# Searching among crystals that contain bismuth for a wanted effective hole mass

Our question: among 11 crystals that contain bismuth, which one has an effective hole mass of 1.169 mₑ, to within 0.040 mₑ? Each candidate is calculated separately with LDA in GPAW. Here is the minimum direct gap for each candidate, as found in earlier calculations.

```
candidate	structure	minimum direct gap (eV)
BiSbTe2S	R3m	0.4
ZnAlBiS4	I-4	1.8
Cs2InBiF6	Fm-3m	1.4
GaBiSeO6	P312	1.6
ScNbCo2Bi2	R3m	1.1
HfPbBi2O6	R3	2.3
LiBiSe2	R-3m	0.8
GaWBiO6	P312	1.5
LaScAlBiO6	R3	2.9
GaBiO3	P6_3/mmc	1.7
Li2Bi2Se3S	Imm2	0.6
```

Among crystals that contain bismuth, earlier results show that the effective hole mass is mostly larger when the minimum direct gap is larger. This guides our choice of candidate.

First up is ZnAlBiS4, for which we obtain 0.824 mₑ. We are below the target, so we go to HfPbBi2O6, whose minimum direct gap of 2.3 eV is larger. This gives 0.856 mₑ. Since the value falls short, we look for a larger minimum direct gap. LaScAlBiO6 has 2.9 eV, and its result is 3.309 mₑ. The search is now finished, and it has not found the crystal we were after. From the rule behind the search and the values computed so far, the minimum direct gap should fall between 2.3 eV and 2.9 eV. Checking the remaining candidates shows that none of them is in this range. The nearest result came from HfPbBi2O6, at 0.856 mₑ.